Goal: an electron affinity of 5.484 eV (tolerance 0.030 eV) among 11 films that contain sulfur. Method: LDA in CP2K 2026.2, one candidate per run. Structural relaxation was done separately, with r2SCAN, before these runs. The table below gives the band gap of each candidate, taken from earlier calculations.

| candidate | crystal structure | film | band gap (eV) |
|---|---|---|---|
| MgS2(11-20) | R-3m | 7.9 Å | 1.0 |
| Mg3Se2S(10-10) | P-3m1 | 6.6 Å | 0.6 |
| CdPbSeS(11-20) | R3m | 6.1 Å | 1.4 |
| Zn5SeS4(100) | Imm2 | 5.7 Å | 2.3 |
| Cd5Se4S(100) | Immm | 3.9 Å | 1.4 |
| Zn2CdS3(110) | Cmc2_1 | 5.8 Å | 2.2 |
| Na4ZnCdS4(001) | I222 | 10.9 Å | 1.9 |
| Ga4CdAs4S(11-20) | R3m | 4.0 Å | 1.7 |
| SnSeS(110) | Imma | 10.6 Å | 0.5 |
| ScTlS2(11-20) | P6_3/mmc | 3.7 Å | 2.4 |
| Cd2SeS(11-20) | P3m1 | 4.2 Å | 2.3 |

For films that contain sulfur, earlier results show that a larger band gap mostly goes with a smaller electron affinity, and I choose the next candidate on that basis. I started with CdPbSeS(11-20) and obtained 3.827 eV. The result is below the target. Next came SnSeS(110), with a smaller band gap of 0.5 eV, which gave 5.494 eV. That matches the target of 5.484 eV within the tolerance, so this is the crystal I was after.